Finding the biaxial strain in its plane at which LuYCl6 (single layer) reaches a wanted band gap

Using the unnamed code with PBEsol, we search for the biaxial strain in its plane at which the band gap of LuYCl6 (single layer) equals 5.13 eV, allowing 0.01 eV. Runs can be performed at 0, +0.75, +1.5 and +3 %, but not at any intermediate setting.

At 0 %, the first result is 5.09 eV.

The first run used an end setting of the range and gave a value that is too low, so only settings on one side remain. We therefore continue with +0.75 %, which gives 5.13 eV. This matches the target of 5.13 eV within the tolerance, so the search ends.